For GeO2 (rutile), which thickness of a film with (100) faces brings the electron affinity to 6.444 eV, give or take 0.020 eV? We find out by running PBEsol+D3(BJ) in GPAW. Before these calculations, the crystal structures were relaxed with a different method, PBE. In this set of calculations, runs are possible at 4.5, 6.7, 9 and 11.2 Å and nowhere in between.

A first run at 4.5 Å comes out at 6.121 eV.
We started at the edge of the range and landed too low. From here the search can only go one way, so we try 6.7 Å. This gives 6.298 eV.
The direction was right, but we are not there yet. At 9 Å, further on, we get 6.449 eV.
This is within the tolerance, and no further runs are needed.

All runs so far, listed in the order they were done:

\begin{tabular}{lr}
\hline
thickness (Å) & electron affinity (eV) \\
\hline
4.5 & 6.121 \\
6.7 & 6.298 \\
9 & 6.449 \\
\hline
\end{tabular}